**Finding the biaxial strain in the (100) plane at which BaSr2Ru3O9 (P4/mmm) reaches a given volume per atom**

The problem is to find the biaxial strain in the (100) plane at which the volume per atom of BaSr2Ru3O9 (P4/mmm) reaches 12.119 Å³, within 0.010 Å³. Calculations with PBEsol in VASP are used to answer it. Only the settings -1.6, -0.8, 0 and +0.8 % may be used for runs. Intermediate values are not accessible.

Starting at 0 %, we obtain 12.205 Å³. Because stretching a crystal usually gives it more volume, a result that is too high tells us on which side of the current setting to look. The next run uses −1.6 % and yields 12.117 Å³. The result therefore meets the target within the tolerance. In total, two runs were needed.